### Selecting from crystals that contain cobalt by Debye temperature

This example searches 13 crystals that contain cobalt for a Debye temperature of 358 K, within 5 K. Using SevenNet 0.13.0 with SevenNet-l3i5, we calculate the candidates one by one. Each candidate's mean atomic mass is known in advance. The values are as follows.

```
candidate,structure,mean atomic mass (u)
FeCoNi6,P4/mmm,58.4
Ba2CoNiSe4,P4mm,88.5
MnFeCoPt,Pmmm,91.2
Co2NiAg,I4/mmm,71.1
AlCoCu2,Cmmm,53.3
CoIrSi,P6_3/mmc,93.1
Al4CoNiRh2,I4mm,53.9
MnFeCo6,P4/mmm,58.0
V4Co4Si3Ge,P-43m,49.7
TiCo4Mo,F-43m,63.3
Hf6CoNi3Si6,Cm,92.2
CrFeCo6Si8,R3,42.9
Hf2CoNi3Si4,C222,70.4
```

The choice is guided by earlier results for crystals that contain cobalt. In these, a higher mean atomic mass mostly comes with a lower Debye temperature.

Our first choice is Ba2CoNiSe4, and its Debye temperature turns out to be 190 K.

As the value falls short of the target, a crystal with a lower mean atomic mass is chosen next. This is V4Co4Si3Ge, at 49.7 u, and the result is 358 K.

With this result the search ends: this crystal is the one that was looked for.